## Finding a crystal with a wanted band gap among crystals of four elements

Which of 9 crystals of four elements has a band gap of 3.90 eV, within 0.10 eV? To find out, I calculated the band gap of the candidates one at a time with PBE+rVV10L in VASP. The table below lists the mean nearest-neighbour distance of each candidate, as known from earlier calculations.

```json
[
  {"candidate": "TaReMoP3 (P-6)", "mean nearest-neighbour distance (Å)": 2.46},
  {"candidate": "La2LuAlO6 (R3)", "mean nearest-neighbour distance (Å)": 2.08},
  {"candidate": "YScInN3 (P3m1)", "mean nearest-neighbour distance (Å)": 2.32},
  {"candidate": "ZnCrTlFe (P4mm)", "mean nearest-neighbour distance (Å)": 2.66},
  {"candidate": "KLaHf2O6 (P4/mmm)", "mean nearest-neighbour distance (Å)": 2.21},
  {"candidate": "TiNbCN (P4/mmm)", "mean nearest-neighbour distance (Å)": 2.19},
  {"candidate": "ZrTiPb2O6 (P4/mmm)", "mean nearest-neighbour distance (Å)": 2.15},
  {"candidate": "Li2TiCu2S4 (Cm)", "mean nearest-neighbour distance (Å)": 2.32},
  {"candidate": "WMoTe2S2 (P3m1)", "mean nearest-neighbour distance (Å)": 2.53}
]
```

In earlier results for crystals of four elements, the mean nearest-neighbour distances and band gaps mostly move in opposite directions, a larger mean nearest-neighbour distance going with a smaller band gap. I used this when choosing among the candidates.

The first calculation, for ZrTiPb2O6, gave 1.63 eV.

To bring the value up, the next crystal needed a smaller mean nearest-neighbour distance. I took La2LuAlO6, with 2.08 Å, and the result was 3.96 eV.

This is the crystal sought. The search took two runs in total.